**Finding the biaxial strain in the (100) plane that gives Ge3Sn3N8 (Pm) the wanted band gap**

Using PBE in CP2K, I search for the biaxial strain in the (100) plane at which the band gap of Ge3Sn3N8 (Pm) equals 0.55 eV, within 0.01 eV. I can only run the calculation at the following settings: 0, +0.75, +1.5 and +2.25 %.

I start with a run at 0 % and obtain 0.58 eV. Since I began at an extreme setting and the value was too high, every remaining candidate lies on one side of it. I therefore move to +1.5 % and obtain 0.49 eV. A linear estimate based on the last two runs gives about +0.50 %. Since +0.75 % is the nearest setting available, I run it and find 0.55 eV. That meets the tolerance, and the search is complete.